**Finding the biaxial strain in the (001) plane at which Ti2BrN (Pmm2) reaches a target density**

At which biaxial strain in the (001) plane does the density of Ti2BrN (Pmm2) reach 5.562 g/cm³, within 0.009 g/cm³? Runs with PBE in VASP answer this. The choice is limited to -0.75, 0, +0.75 and +1.5 %, since calculations are possible at these settings and at no others.

At +0.75 %, the first calculation gives 5.448 g/cm³.

It is known that stretching a crystal usually lowers its density. Because the current value is too low, the next run used 0 % and obtained 5.507 g/cm³.

A linear estimate puts the target at roughly -0.70 %, so the next run is at -0.75 %, the closest setting. It gives 5.565 g/cm³.

Since the result is within the tolerance, the search ends.